The aim is to find the biaxial strain in the (001) plane at which Y3BePS4 (P-43m) has a band gap of 1.45 eV, to within 0.02 eV. Each trial setting is calculated with PBE using GPAW. Runs are available at -4.5, -3, -1.5 and 0 % and at no other settings.

Starting at -1.5 %, we get a result of 1.59 eV.

This is too high. With a single run we cannot tell which direction to move, so a second run is made at 0 %. It gives 1.73 eV.

A straight line through the last two runs reaches the target at about -3.0 %. The nearest available setting is -3 %, which gives 1.44 eV.

The result is close enough to the target of 1.45 eV, and no further runs are needed.